Problem: find the pressure for which the volume per atom of Al3Ga3WO12 (R3) is 9.326 Å³, within 0.020 Å³. Method: calculations with PBEsol, carried out in ABINIT. Keep in mind that the crystal can be computed at 0, 3, 6 and 9 GPa only.

The search begins with a run at 0 GPa, which gives 9.518 Å³.

It is known that pressure lowers the volume per atom. Since the value so far is too high, this points the search toward 6 GPa, and that setting gives 9.274 Å³.

Between 0 GPa and 6 GPa the value passes the target, so 3 GPa is chosen next. The result is 9.392 Å³.

Since 3 GPa and 6 GPa are neighbouring settings whose results enclose the target of 9.326 Å³, and neither result falls within the tolerance, no available setting meets the target. We report 6 GPa, which comes closest with 9.274 Å³. A straight line between the two results puts the target at about 4.7 GPa.